## Which of the crystals of space group C2/m has the wanted formation energy

The task is to find which of 11 crystals of space group C2/m has a formation energy of -1.400 eV/atom, give or take 0.060 eV/atom. Each candidate is calculated in turn with PBE, using VASP.

Each candidate comes with a known mean atomic mass, as listed here.

| candidate | mean atomic mass (u) |
|---|---|
| ZrHfTi2S8 | 51.8 |
| Fe4NiPd2Pt | 86.2 |
| Nb2WMo2 | 112.3 |
| Tm2MnGe3 | 101.8 |
| Pr4V7Ge4Sn2 | 85.2 |
| Si6GeSnO16 | 25.7 |
| Ni3Pd2 | 77.8 |
| Zr4HfTa2N7 | 71.7 |
| TiTa4NbC4 | 91.3 |
| Ta5WN6 | 97.7 |
| FeCuPt2O4 | 71.7 |

Earlier results for crystals of space group C2/m show that those with a higher mean atomic mass mostly have a higher formation energy as well. This trend guides the choice among the candidates. For Si6GeSnO16, tried first, the formation energy is -2.295 eV/atom. The last result lies below the target, which calls for a higher mean atomic mass. The candidate ZrHfTi2S8, at 51.8 u, yields -1.400 eV/atom. That result lies within the tolerance, which makes this crystal the one being sought. The search ends after two runs.